Out of 8 crystals that contain titanium, one is sought whose mean nearest-neighbour distance equals 2.68 Å within 0.03 Å. The mean nearest-neighbour distance is computed candidate by candidate with LDA in Quantum ESPRESSO 7.5.

The candidates and their known mean atomic masses are listed below.

| candidate | structure | mean atomic mass (u) |
|---|---|---|
| TiInAg2 | Heusler | 94.61 |
| HfTiGeO6 | P3m1 | 43.89 |
| TiVCo2Si2 | P2_1/m | 45.47 |
| TiNbRu2 | Heusler | 85.73 |
| BaTi2PbO6 | Fm-3m | 53.63 |
| TiInAu2 | Heusler | 139.16 |
| TiVCN | R3m | 31.21 |
| TiInCu2 | Heusler | 72.44 |

Earlier work on crystals that contain titanium links the mean atomic mass to the mean nearest-neighbour distance. Where the mean atomic mass is higher, the mean nearest-neighbour distance is mostly larger as well. This guides the selection. The search starts with TiInCu2, which gives 2.64 Å. The target lies above this value. The next crystal should have a higher mean atomic mass, and TiNbRu2, at 85.73 u, is chosen. Its result is 2.66 Å. This is the crystal that was looked for. No further candidate needs to be examined.